At which pressure does the width of the top valence band of MgO (rock salt) reach 2.08 eV, within 0.02 eV? Answered by PBEsol calculations in the unnamed plane-wave code. Runs are possible only at -2, -1, 0, 0.9, 2.1, 4.5, 9, 15, 22.5 and 30 GPa.

The first setting, 0 GPa, gives 1.79 eV. The value is below target. One run does not show which way to go, so -2 GPa is tried next, giving 1.76 eV.

By a linear estimate the target lies at about 19.33 GPa. Next run at 22.5 GPa, the nearest setting: 2.01 eV. A straight line through the last two runs reaches the target near 29.36 GPa. The nearest available setting is 30 GPa, which gives 2.07 eV. The target of 2.08 eV is met within tolerance, so the search stops here.